To find which of 12 crystals that contain germanium has a band gap within 0.200 eV of 6.129 eV, I calculated the candidates in turn with WC, using ABINIT. The atomic positions and cells were taken from a prior PBEsol relaxation. For guidance I used the known mean atomic mass of each candidate, given in this table.

| candidate | mean atomic mass (u) |
|---|---|
| Rb2GeF6 (P-3m1) | 39.73 |
| K2GeF6 (P-3m1) | 29.42 |
| CsRbGeI3Br3 (C2) | 101.27 |
| MgTi2GeO6 (R3) | 28.87 |
| ScTaGeO (P-6m2) | 78.63 |
| Si2GeS6 (C2) | 35.68 |
| HfSi2GeO8 (Imm2) | 36.27 |
| SrTi2GeO6 (P4/mmm) | 35.20 |
| GeSnPb2 (P-4m2) | 151.44 |
| ZnGeBi2O6 (R3) | 65.20 |
| ZrSi2GeO8 (Imm2) | 29.00 |
| Ge2TeS (Cm) | 76.23 |

From what we already know about crystals that contain germanium, a smaller band gap usually comes with a higher mean atomic mass. That guided the next pick. I started with GeSnPb2, whose band gap came out at 0.000 eV. As the last result was too low, the search moved to a lower mean atomic mass and took Rb2GeF6 (39.73 u), giving 6.070 eV. That makes this the crystal I was after, matching 6.129 eV closely enough.